The aim was to find the strain along [010] under uniaxial stress for which the static permittivity of ScAl5N6 (C2/m) equals 22.99 within 0.05. All runs used PBEsol in VASP 6.6.1. Calculations are available only at the following settings: -2, -1, 0, +1 and +2 %.

At 0 %, the calculation gives 23.63. This is too high, and since the direction of change is not yet known, a second run was made at -1 %. It gives 23.09. The last step went in the right direction but not far enough, so the next run was made further on, at -2 %. It gives 22.85. The search ends without a setting that meets the tolerance. The target of 22.99 falls between the results obtained at -2 % and -1 %, which are adjacent among the available settings. The nearest value, 23.09, belongs to -1 %. A straight line between the two results would reach the target at about -1.4 %.